Screening crystals of space group Cm by effective electron mass

Which of these 11 crystals of space group Cm has an effective electron mass of 0.37 mₑ, give or take 0.01 mₑ? We work through them one by one with PBE runs in CP2K 2026.2. From earlier calculations we already know the band gap for every candidate. Here they are:

| candidate | band gap (eV) |
|---|---|
| ZnSnO2 | 1.05 |
| ScInN2 | 1.46 |
| SiGe2SnS5 | 0.69 |
| Zn8TeSeS6 | 0.74 |
| Zn4CdO5 | 0.32 |
| LuAl3O6 | 3.91 |
| Zn2Pb3Se2S3 | 1.22 |
| AlGa2P2N | 0.37 |
| Sc2Al3GaN6 | 1.37 |
| Mg2Zn2CdO5 | 1.08 |
| ScAl2N3 | 3.56 |

The choice is guided by earlier results for crystals of space group Cm, where a larger band gap mostly came with a larger effective electron mass. The first run is Zn4CdO5, giving 0.07 mₑ. Too low, so we chose ScInN2, with a larger band gap of 1.46 eV. It gives 0.25 mₑ. Below target. Next is ScAl2N3, with a larger band gap (3.56 eV). Result: 0.36 mₑ. This one fits 0.37 mₑ within the tolerance, so the search ends here after three runs.